Task: among 14 crystals of space group P3m1 that contain nitrogen, find one with an elastic constant C44 of 201 GPa (tolerance 7 GPa). Method: PBEsol, in the unnamed plane-wave code, one candidate per run. For each candidate, the formation energy is already available from earlier calculations:

```
candidate	formation energy (eV/atom)
HfWN	-0.779
Hf2TaC2N	-1.155
Ga6PN5	-0.417
MgSnN2	-0.318
YAlInN3	-0.838
Nb2V2CN3	-0.944
TiMoN	-0.980
Al5GaN6	-1.322
ZrMoN	-0.860
Al5GaAs3N3	-0.516
MgGePN	-0.421
HfMoN	-0.887
ZrHf2CN2	-1.625
AlGa5N6	-0.731
```

The choice is guided by earlier results for crystals of space group P3m1 that contain nitrogen, in which those with a higher formation energy mostly have a lower elastic constant C44.

Starting with ZrMoN, the elastic constant C44 comes out as 86 GPa. The result falls short of the target. Next: Al5GaN6, whose formation energy is lower (-1.322 eV/atom). Result: 106 GPa. Too low, so a crystal with a lower formation energy is next: ZrHf2CN2, with formation energy -1.625 eV/atom. It gives 204 GPa. The target is 201 GPa, and this crystal meets it. Total: three runs.